The task: find among 15 crystals of four elements one whose formation energy is -1.49 eV/atom, within 0.10 eV/atom. I worked through the candidates one at a time with r2SCAN in VASP 6.6.1. Here is the mean atomic mass of each candidate, known in advance:

```
candidate    structure  mean atomic mass (u)
Mg3SnTe2Se2       Pmmm                 75.60
HfTiCN              Cm                 63.09
Sc3AlCu2O8        R-3m                 29.78
ZrMoSiGe          Pmmm                 71.97
Hf2TiMoO8         Pmm2                 52.40
ZrTiPb2O6         I4/m                 64.95
KAlC2O6            R-3                 18.61
Mg4AsBr4Cl         P-6                 52.72
InPd6BBi           P-6                108.13
Al2CdS2O2         Imma                 37.50
MgZnCd4Te6          Cm                108.74
Zn2CdSeS2         P3m1                 64.38
ZrTiMo2Si8          Pm                 46.31
KIn2SbC           P4mm                 80.50
AlGa2PN2         I-4m2                 37.57
```

Among crystals of four elements, earlier results suggest that a higher mean atomic mass mostly goes with a higher formation energy. That gave me a way to choose.

1. The first candidate is Zn2CdSeS2, and its formation energy comes out as -0.83 eV/atom.
2. That is too high, so next comes a crystal with a lower mean atomic mass: Hf2TiMoO8, with 52.40 u. It gives -3.21 eV/atom.
3. Fitting a straight line to the last two results suggests a mean atomic mass of about 61.06 u. The nearest remaining candidate, HfTiCN with 63.09 u, gives -1.56 eV/atom.

That meets the target of -1.49 eV/atom, so this crystal is the one.